**Biaxial strain in the (001) plane as a route to a target volume per atom in MnFeNi2 (Pmmm)**

Task: find the biaxial strain in the (001) plane that gives MnFeNi2 (Pmmm) a volume per atom of 10.82 Å³, within 0.02 Å³. The answer comes from PBEsol calculations done in the unnamed code. Only -3.6, -2.4, -1.2 and 0 % are possible as settings for the runs.

The first run, at -3.6 %, gives 10.34 Å³.

The current result is too low, and stretching a crystal usually gives it more volume. The search therefore continues with -2.4 %, which gives 10.48 Å³.

A straight line through the last two runs reaches the target at about +0.5 %. The nearest available setting is 0 %, which gives 10.83 Å³.

This is within the tolerance. The search is complete.